## A target transverse speed of sound among crystals that contain silicon

Calculations with PET-OMAD-S in UPET are run on 10 crystals that contain silicon in turn. The aim is a transverse speed of sound of 3.6 km/s. The tolerance is 0.1 km/s.

For all candidates, the mean atomic mass is known in advance. It is listed in the following table.

| candidate | mean atomic mass (u) |
|---|---|
| Nb2SiAs (P6_3/mmc) | 72.2 |
| Mg7CdSi4 (P-43m) | 32.9 |
| V6SiAs (Pm-3) | 51.1 |
| Cd2SiGeAs3P (P1) | 72.7 |
| K4Na4SiGe3As8 (C2) | 54.7 |
| SrCa3Si8 (C222) | 36.0 |
| HfTaSi (Ima2) | 129.2 |
| Ti2WSi5Ge (C2) | 54.7 |
| Ti3VSi8 (Pmm2) | 34.9 |
| TaNbSi2C4 (P3m1) | 47.3 |

Earlier results for crystals that contain silicon show that those with a higher mean atomic mass mostly have a lower transverse speed of sound. This guides the choice of candidates.

The first calculation is for TaNbSi2C4. The transverse speed of sound is 3.3 km/s. This result is too low. The next candidate therefore has a lower mean atomic mass. It is Ti3VSi8, with a mean atomic mass of 34.9 u. Its result is 4.7 km/s. The target is lower than this result. The next choice is SrCa3Si8, whose mean atomic mass is higher, at 36.0 u. It gives 3.6 km/s. This crystal meets the tolerance. The search among candidates is complete.